# Finding the biaxial strain in the (001) plane that gives Nb (bcc) a chosen mean nearest-neighbour distance

For Nb (bcc), which biaxial strain in the (001) plane gives a mean nearest-neighbour distance of 2.8444 Å? Within 0.0020 Å is close enough. Calculations with PBEsol in the unnamed code will tell. Runs are only possible at -3, -1.5, 0, +1.5 and +3 %.

The first run is at 0 %. It gives 2.8319 Å.

The result so far is too low. Physics gives a guide here: stretching a crystal usually moves its atoms apart. Following it, we choose +1.5 % and obtain 2.8443 Å.

The target is met, so the search finishes.